### Sheets that contain platinum: search for a given effective electron mass

Goal: find among 9 sheets that contain platinum a crystal whose effective electron mass is 0.916 mₑ, within 0.020 mₑ. Each candidate was calculated separately with r2SCAN+D3(BJ) in VASP. Earlier calculations had given the band gap for every candidate, as shown in the following table.

| candidate | form | band gap (eV) |
|---|---|---|
| HfPt2S6 | single layer | 1.79 |
| Zr2PtSnS8 | single layer | 1.22 |
| PtSnS4 | 2 layers | 1.26 |
| PtO2 | 4 layers | 1.68 |
| PtSnSe2S2 | 2 layers | 1.33 |
| TiPt2Se4S2 | single layer | 0.82 |
| HfPtSe2S2 | 2 layers | 0.54 |
| PtSn2S6 | 2 layers | 1.72 |
| Pt2Sn2SeS7 | 2 layers | 1.57 |

The choice followed earlier results for sheets that contain platinum, in which a larger band gap was mostly accompanied by a larger effective electron mass. We started with Pt2Sn2SeS7, which gave 0.781 mₑ. Too low. The next candidate, HfPt2S6, had a larger band gap of 1.79 eV and came out at 1.076 mₑ. Joining the last two results by a straight line gave a band gap of about 1.67 eV. We took PtO2, the nearest remaining candidate at 1.68 eV, and got 0.907 mₑ. So this was the crystal in question, found after three runs.